This section traces a search for the pressure at which the band gap of AlN (wurtzite) equals 5.74 eV, within 0.01 eV, based on HSE06+D3(BJ) calculations performed in VASP 6.6.1. The structures used here had previously been relaxed with PBEsol. It should be kept in mind that the calculations were restricted to 0, 1.5, 3, 4.5 and 6 GPa.

The first run, at 0 GPa, gives 5.54 eV. A value that is too low at the very end of the range leaves only one direction open. The search accordingly moves to 1.5 GPa, where the result is 5.61 eV. A straight line through the last two runs reaches the target at about 4.3 GPa. The nearest available setting is 4.5 GPa, which gives 5.74 eV. With the result now inside the tolerance, the search ends. It required three runs in all.

For reference, all of these runs are collected in the following table in the order they were made.

| pressure (GPa) | band gap (eV) |
|---|---|
| 0 | 5.54 |
| 1.5 | 5.61 |
| 4.5 | 5.74 |